To find a crystal among 14 crystals that contain cadmium whose band gap is 2.288 eV, within 0.100 eV, we run r2SCAN+rVV10 calculations in VASP for one candidate at a time. The crystal structures had been relaxed beforehand with PBEsol.

Below we list the mean atomic mass of all candidates, which is already known.

```
candidate           mean atomic mass (u)
CdPbTe2 (R-3m)                       144
MgCdSe2 (I-42d)                       74
MgScGa3CdO8 (R3m)                     37
Cd2TeS (P3m1)                         96
ZnAl4CdO8 (F-43m)                     30
Ga2CdO4 (R3m)                         45
Cd4HgTe5 (R3m)                       129
Cs2CdPbCl6 (Fm-3m)                    80
Sc2CdO4 (R3m)                         38
MgCdSn2O6 (R3)                        47
Cd3Ag3Sn2 (Pmm2)                     112
MgAlGa3CdO8 (R3m)                     36
MgCdO2 (P4/mmm)                       42
MgCdSe2 (R-3m)                        74
```

In earlier results for crystals that contain cadmium, the mean atomic mass and the band gap mostly move in opposite directions, those with a higher mean atomic mass having a smaller band gap. We follow this trend in choosing.

1. A first calculation for Cd3Ag3Sn2 yields a band gap of 0.000 eV.
2. Since the result is too low, we move to MgCdSn2O6, whose mean atomic mass of 47 u is lower. Its result is 2.353 eV.

This is the crystal that was sought, so the search ends here.